# Screening crystals of space group Pm-3 for a target density

The task is to find, among 10 crystals of space group Pm-3, a crystal whose density is 8.1 g/cm³ to within 0.2 g/cm³. Each candidate is calculated in turn with PET-MAD-S 1.6, using UPET 0.3.1.

Below you find the mean atomic mass of each candidate, taken as known before the search starts.

| candidate | mean atomic mass (u) |
|---|---|
| Nb6AlGa | 81.77 |
| RhIrMo6 | 108.85 |
| AlGaMo6 | 84.05 |
| Ta7Ir | 182.36 |
| Nb6BiSb | 111.02 |
| Nb6AlIn | 87.40 |
| Lu6AuHg | 180.92 |
| Zr6ZnNi | 83.93 |
| Nb6AlAs | 82.42 |
| Lu6CdAu | 169.90 |

For crystals of space group Pm-3, earlier results suggest that a higher mean atomic mass mostly goes with a higher density. This trend helps us decide which candidate to try next.

The first candidate is Lu6AuHg, and the calculation gives 12.3 g/cm³. Since we are above the target, the next candidate should have a lower mean atomic mass. We choose Nb6BiSb, whose mean atomic mass is 111.02 u, and get 9.8 g/cm³. The result lies above the target. Following the rule of thumb, we pick a crystal whose mean atomic mass is lower, namely Nb6AlIn (87.40 u), and obtain 8.0 g/cm³. That makes this crystal the one sought, and no further candidates need to be checked.